Dependence of the electron affinity of AlAs (zinc blende) on the thickness of a film with (110) faces and choice of a working point

The question here is which thickness of a film with (110) faces gives AlAs (zinc blende) an electron affinity of 4.56 eV, to within 0.03 eV. Calculations with WC, run in SIESTA 5.4.2, are used to answer it. Structural relaxation was not part of these runs. It had been done before, with PBEsol. The possible settings for a run are limited to 6, 10, 14.1 and 18.1 Å, so the answer has to be found among these values.

We begin at 18.1 Å, which yields 4.38 eV.
The starting setting was the most extreme one available, and the value it produced was too low. It follows that the answer must lie among the settings on one side only. The next step therefore takes 14.1 Å, with the result 4.49 eV.
The direction was right and the step too short, so 6 Å is tried next and yields 5.06 eV.
With the target between the values at 6 Å and 14.1 Å, the next setting is 10 Å, which lies between them. The result is 4.56 eV.
That is within the tolerance, and no further run is needed.

Each run mentioned above appears once in the table below, in the order of execution.

```json
[
  {"thickness (Å)": 18.1, "electron affinity (eV)": 4.38},
  {"thickness (Å)": 14.1, "electron affinity (eV)": 4.49},
  {"thickness (Å)": 6, "electron affinity (eV)": 5.06},
  {"thickness (Å)": 10, "electron affinity (eV)": 4.56}
]
```